The aim is to find which of 11 films that contain manganese has a net spin moment per atom of 1.6 μB, within 0.1 μB. The net spin moment per atom is calculated for one candidate at a time with WC in GPAW. Before the calculations, the structures were relaxed using PBEsol. The following table gives the density of states near the Fermi level of every candidate. These values come from earlier calculations.

\begin{tabular}{lrrr}
\hline
candidate & crystal structure & film & DOS within 0.2 eV of the Fermi level (states/eV per atom) \\
\hline
Y2Mn2AlSb(010) & Amm2 & 7.9 Å & 0.847 \\
MnP(100) & Pnma & 7.7 Å & 0.837 \\
MnCo3(110) & P4/mmm & 3.9 Å & 0.878 \\
MnFeCo2(110) & – & 8 Å, Mn at the surface & 0.808 \\
MnSi(001) & P2\_13 & 4.5 Å & 0.628 \\
MnFe3(110) & P4/mmm & 7.8 Å & 1.184 \\
MnCoNiPd(110) & Pmm2 & 8.5 Å & 0.980 \\
MnFe5(100) & C2/m & 3.4 Å & 1.406 \\
MnZn(110) & CsCl type & 8.3 Å & 0.935 \\
MnFeSeS(11-20) & R3m & 5.2 Å & 0.758 \\
BaMn2P2(101) & – & 7 Å, P at the surface & 0.782 \\
\hline
\end{tabular}

For films that contain manganese, earlier results indicate that the net spin moment per atom is mostly larger when the density of states near the Fermi level is higher. This rule guided the next choice. The first candidate is Y2Mn2AlSb(010), with a net spin moment per atom of 0.8 μB. Since the value is too low, the next candidate should have a higher density of states near the Fermi level. MnFe3(110) (1.184 states/eV per atom) is chosen and gives 2.0 μB. A straight line through the last two results puts the target at a density of states near the Fermi level of about 1.072 states/eV per atom. Of the crystals left, MnCoNiPd(110) comes nearest, at 0.980 states/eV per atom, and gives 1.6 μB. This is the crystal being searched for, and the search ends after three runs.